# Solving for the pressure at which TiSe2 (CdI2 type) reaches a target Fermi velocity

The target is a Fermi velocity of 4.526 ×10⁵ m/s for TiSe2 (CdI2 type), within 0.040 ×10⁵ m/s. The setting to vary is the pressure. Each run uses rev-vdW-DF2 in VASP. The search is limited to the settings 0, 1.5, 3 and 6 GPa.

First run: at 0 GPa, the value is 3.751 ×10⁵ m/s.
An extreme setting was tried first. The value there is too low. Only one direction is left open. Setting 1.5 GPa is run next. It yields 4.012 ×10⁵ m/s.
A straight line through the last two runs reaches the target at about 4.5 GPa. The nearest available setting is 3 GPa. It gives 4.222 ×10⁵ m/s.
Draw a straight line through the last two points. It meets the target near 5.2 GPa. At 6 GPa, the closest setting, we get 4.546 ×10⁵ m/s.
That lies within the tolerance. The search took four runs.

All runs from the steps above are collected below in the order in which they were made.

<table>
<tr><th>pressure (GPa)</th><th>mean Fermi velocity (×10⁵ m/s)</th></tr>
<tr><td>0</td><td>3.751</td></tr>
<tr><td>1.5</td><td>4.012</td></tr>
<tr><td>3</td><td>4.222</td></tr>
<tr><td>6</td><td>4.546</td></tr>
</table>